## The cohesive energy of crystals that contain arsenic: a search for a wanted value

Which of these 9 crystals that contain arsenic has a cohesive energy of 4.3 eV/atom, within 0.1 eV/atom? To find out, we calculate the cohesive energy candidate by candidate, with RPA@HF in VASP 6.6.1. The crystal structures used here had been relaxed beforehand with HSE06.

Each candidate comes with a known mean atomic mass, listed here.

| candidate | structure | mean atomic mass (u) |
|---|---|---|
| B2AsP | Cm | 31.88 |
| GaCdAsS | R3m | 72.28 |
| AlCdAsS | R3m | 61.59 |
| ZnAlAsSe | R3m | 61.56 |
| AsNO | I2_12_12_1 | 34.98 |
| B4AsP3 | Cm | 26.39 |
| ZnInAsTe | R3m | 95.68 |
| AlB2SbAs2 | P3m1 | 53.37 |
| BAs | wurtzite | 42.87 |

To choose among the candidates, we use a trend seen in earlier results for crystals that contain arsenic: those with a higher mean atomic mass mostly show a lower cohesive energy.

The first candidate is B2AsP, and its cohesive energy comes out as 4.6 eV/atom. That lies above the target, so we look for a higher mean atomic mass. The choice is BAs, whose mean atomic mass is 42.87 u, and the result is 4.3 eV/atom. With this, the target of 4.3 eV/atom is met, and the search among the crystals ends.